Calculations with EAM, performed in LAMMPS 22 Jul 2025, are used to determine the thickness of a film with (100) faces at which PdPt (C2/m) attains a mean nearest-neighbour distance of 2.6968 Å, within 0.0030 Å. Calculations can be carried out only at the following settings: 4.6, 9.1, 13.7 and 18.2 Å.

The first run, at 4.6 Å, gives 2.6311 Å. The value from the first run was too low, and that run already used an extreme setting. So the search can only go one way. 9.1 Å comes next and gives 2.6642 Å. The next run continues in the same direction, to 13.7 Å, as the last step did not go far enough. It gives 2.6859 Å. The previous step fell short of the target in the correct direction. A run further on, at 18.2 Å, yields 2.6961 Å. This result lies within the tolerance, and the search ended.